Using rev-vdW-DF2 in VASP, we calculate the maximum zone-centre phonon frequency without LO shift of 8 crystals that contain indium one at a time until one comes to 214.14 cm⁻¹, within 10.00 cm⁻¹.

The mean nearest-neighbour distance of each candidate is known from earlier calculations and is listed below.

```
candidate   structure  mean nearest-neighbour distance (Å)
InCl             Cmcm                               2.8695
In2SeS          P-6m2                               2.6078
In2Ge2O5        P-3m1                               2.2521
ScInAsCl          R3m                               2.6342
In2TeSe          P3m1                               2.7696
LaIn3      Cu3Au type                               3.3664
InSe            P-6m2                               2.6733
InBr             Cmcm                               3.0341
```

We choose with a rule drawn from earlier results for crystals that contain indium: a larger mean nearest-neighbour distance mostly means a lower maximum zone-centre phonon frequency without LO shift. The first candidate is InCl, with a maximum zone-centre phonon frequency without LO shift of 124.36 cm⁻¹. The result lies below the target. We therefore move to InSe, with a smaller mean nearest-neighbour distance of 2.6733 Å, and obtain 218.41 cm⁻¹. So this crystal is the answer, matching 214.14 cm⁻¹ closely enough.